The aim is to identify, among 8 crystals that contain lead, a crystal whose minimum direct gap is 0.4 eV to within 0.1 eV. Candidates are calculated one after another with r2SCAN using VASP 6.6.1.

For reference, the formation energies of the candidates, taken from earlier calculations, are as follows.

| candidate | formation energy (eV/atom) |
|---|---|
| PbF2 (Pnma) | -2.585 |
| TlPbI3 (cubic perovskite) | -0.755 |
| HfTiPb2O6 (I4mm) | -2.709 |
| ZrSn2Pb3O9 (P4/mmm) | -1.963 |
| WPb3O6 (Fm-3m) | -1.516 |
| SrSn2PbO6 (Fm-3m) | -2.032 |
| Cu2PbS2 (I4/mmm) | -0.347 |
| Ca3PbO (Pm-3m) | -1.776 |

Among crystals that contain lead, a higher formation energy has mostly gone with a smaller minimum direct gap in earlier results, and the search uses this as a guide.

The search starts with HfTiPb2O6, which gives 3.0 eV. As the result exceeds the target, the next candidate should have a higher formation energy. WPb3O6, with -1.516 eV/atom, yields 0.8 eV. The value is above the target. Next comes a crystal with a higher formation energy: TlPbI3, at -0.755 eV/atom. Its result is 1.6 eV. For TlPbI3, the value departed from the target against expectation, which indicates that the formation energy is not the only relevant factor. To bring the result down, a crystal with a higher formation energy is chosen, namely Cu2PbS2 at -0.347 eV/atom, and it yields 0.4 eV. This crystal is the one that was sought, and the search ends here.